# Strain along [100] under uniaxial stress as a means of setting the maximum atomic spin moment of MgVO2 (C2/m)

The question addressed here is what strain along [100] under uniaxial stress gives MgVO2 (C2/m) a maximum atomic spin moment of 2.193 μB, within 0.004 μB. It is answered by a sequence of PBEsol calculations in VASP 6.6.1. Calculations are available only at the following settings: -1, 0, +1 and +2 %.

Starting at +2 %, the value obtained is 2.217 μB.

At the extreme setting used first, the value was too high. This leaves only the settings on one side to be tried. The run at 0 % gives 2.163 μB.

A straight line through the last two runs reaches the target at about +1.1 %. The nearest available setting is +1 %, which gives 2.191 μB.

With this result inside the tolerance, the search is complete after three runs.